### Longitudinal speed of sound of MgSe (rock salt) as a function of share of Mg replaced by Ca

Below, the share of Mg replaced by Ca is varied for MgSe (rock salt) until its longitudinal speed of sound lies within 0.02 km/s of 5.21 km/s. The calculations were done in SevenNet with SevenNet-0. Calculations are available only at the following settings: 0, 25, 50, 75 and 100 %.

A first calculation at 75 % yields 4.72 km/s.

This value is too low. With only one run we cannot tell in which direction to move, so we try 100 % next and get 4.56 km/s.

The value moved in the wrong direction. A run on the other side, at 50 %, gives 5.06 km/s.

A straight line through the two latest points meets the target at roughly 35 %, so the next run is at the nearest available setting, 25 %. It yields 5.14 km/s.

The last two runs, joined by a straight line, point to about 3 %. The nearest available setting is 0 %. It gives 5.20 km/s.

This meets the target within the tolerance. In total the search took five runs.

Here are all the runs from this section, in the order they were made.

| share replaced (%) | longitudinal speed of sound (km/s) |
|---|---|
| 75 | 4.72 |
| 100 | 4.56 |
| 50 | 5.06 |
| 25 | 5.14 |
| 0 | 5.20 |